The question here is at which pressure the density of PbBi5 (P-62m) reaches 12.061 g/cm³, to within 0.060 g/cm³. We answer it with MACE-MPA-0 calculations in MACE 0.3.16. Keep in mind that the search is limited to the settings 0, 1.5, 3, 4.5 and 6 GPa, because runs can only be carried out at these.

To start, we try 0 GPa, which gives 10.893 g/cm³. The result so far is too low. Since pressure raises the density, the next setting should lie on the side that corrects this, so we ran 1.5 GPa, which gave 11.225 g/cm³.

We are closer but not there yet. Continuing in the same direction to 4.5 GPa, we find 11.786 g/cm³. From a linear estimate based on the last two runs, about 6.0 GPa should reach the target. The closest setting available is 6 GPa, giving 12.037 g/cm³. This meets the target within the tolerance, and the search stops here. All together, four runs were made.